Matching a target Young's modulus within a set of crystals of space group P6_3/mmc

Using PET-MAD-S 1.6 in UPET, we went through 10 crystals of space group P6_3/mmc one candidate at a time, looking for one with a Young's modulus of 130 GPa, within 10 GPa.

The following table collects the mean nearest-neighbour distance for each candidate, as obtained in earlier calculations.

```json
[
  {"candidate": "Ti3AlSi2", "mean nearest-neighbour distance (Å)": 2.541},
  {"candidate": "Li2MgPb", "mean nearest-neighbour distance (Å)": 2.854},
  {"candidate": "AlCuO2", "mean nearest-neighbour distance (Å)": 1.869},
  {"candidate": "Ti3AlB2", "mean nearest-neighbour distance (Å)": 2.318},
  {"candidate": "MgReN2", "mean nearest-neighbour distance (Å)": 2.121},
  {"candidate": "Ti3SiGe2", "mean nearest-neighbour distance (Å)": 2.565},
  {"candidate": "LaAl3C3", "mean nearest-neighbour distance (Å)": 2.135},
  {"candidate": "MoB2", "mean nearest-neighbour distance (Å)": 1.938},
  {"candidate": "Ti3SiB2", "mean nearest-neighbour distance (Å)": 2.297},
  {"candidate": "CuAu2Sn3", "mean nearest-neighbour distance (Å)": 2.699}
]
```

We are guided by earlier results for crystals of space group P6_3/mmc, in which a larger mean nearest-neighbour distance mostly came with a lower Young's modulus.

1. The first candidate is MoB2, with a Young's modulus of 472 GPa.
2. The value lies above the target, so we move to Li2MgPb, whose larger mean nearest-neighbour distance of 2.854 Å should help. It gives 51 GPa.
3. A straight line through the last two results puts the target at a mean nearest-neighbour distance of about 2.682 Å. Of the candidates left, CuAu2Sn3 comes nearest, with 2.699 Å, and it gives 66 GPa.
4. The last two results, joined by a straight line, suggest a mean nearest-neighbour distance of about 2.038 Å. Among the remaining crystals, MgReN2 with 2.121 Å is closest. Its result is 364 GPa.
5. From a linear estimate based on the last two results, the target corresponds to a mean nearest-neighbour distance near 2.575 Å. The closest remaining candidate is Ti3SiGe2 (2.565 Å), which yields 124 GPa.

The result falls within the tolerance, so this is the crystal the search was after.